We sought the share of Cd replaced by Hg at which the Poisson's ratio of ZnCd5Te3Se3 (Cm) reached 0.3574 to within 0.0002, using SevenNet-l3i5 calculations in SevenNet 0.13.0. The available runs covered 0, 20, 60, 80 and 100 % and no other settings.

At 20 %, the first result was 0.3540.
Too low, with no direction known from one run: the next run was at 0 % and gave 0.3507.
A linear estimate from the last two runs put the target near 41 %, so we ran at 60 %, the closest setting available. It gave 0.3574.
The value was within the tolerance, which ended the search.